# Controlling the volume per atom of YScFe4 (F-43m) through the biaxial strain in the (001) plane

To determine the biaxial strain in the (001) plane at which YScFe4 (F-43m) attains a volume per atom of 14.22 Å³, within 0.01 Å³, a series of PBEsol calculations was carried out in the unnamed plane-wave code. Calculations are available only at -1.5, -1, -0.5 and 0 %, so the search is confined to these settings.

A first run at -1 % produces 14.08 Å³. It is known that stretching a crystal usually gives it more volume. As the result so far was too low, the search continued with 0 %, yielding 14.22 Å³. This lies within the tolerance, and the search ended there.